We want the Poisson's ratio of BSb (zinc blende) to come to 0.1767, give or take 0.0010, by changing the share of Sb replaced by As. Each run is a calculation with AM05 in VASP. Only the following settings are available for runs: 0, 25, 50, 75 and 100 %.

The run at 50 % comes first and gives 0.1657.

The value is below the target. With only one run we do not yet know the direction, so we try 0 % and obtain 0.1773.

The value falls within the tolerance, so no further runs are needed. In all, the search took two runs.

If we interpolate between the runs, we find that 0.1767 itself would be reached near 2.6 %.